### Adjusting pressure to reach a target volume per atom for La2TiGaO6 (P4/mmm)

The aim is to find the pressure at which the volume per atom of La2TiGaO6 (P4/mmm) reaches 11.22 Å³, within 0.05 Å³. This is determined with CHGNet 0.3.0 calculations in the chgnet package. Runs are available at 0, 5, 10, 15 and 20 GPa and at no intermediate or further settings.

The first run, at 0 GPa, gives 12.25 Å³. Because pressure lowers the volume per atom, a value that is too high indicates which side to search. The next setting was 5 GPa, and the result was 11.92 Å³.

A linear estimate based on the last two runs gives 15.6 GPa. This is rounded to the nearest available setting, 15 GPa, which gives 11.41 Å³. The straight line through the two most recent results crosses the target at about 18.7 GPa. At 20 GPa, the nearest setting available, the result is 11.19 Å³. This meets the target within the tolerance. The search stops here, with four runs made in total.